### Setting the minimum direct gap of Si2GeO6 (C222) by adjusting the biaxial strain in the (100) plane

This page records a search for the biaxial strain in the (100) plane at which the minimum direct gap of Si2GeO6 (C222) comes to 4.61 eV, with a tolerance of 0.02 eV. All runs use LDA in GPAW. Before these calculations, all structures had been relaxed using PBEsol. Any answer must be taken from the settings that can actually be run, which are -2, -1, 0, +1 and +2 %.

At -2 %, the first value obtained is 4.80 eV. With the first run at the end of the available range and its result too high, the search can only move one way. Next is -1 %, which gives 4.72 eV.

On a straight line through the two most recent points, the target would be met at about +0.4 %. The closest available setting, 0 %, gives 4.61 eV. This meets the target of 4.61 eV within the tolerance, so no further runs are needed.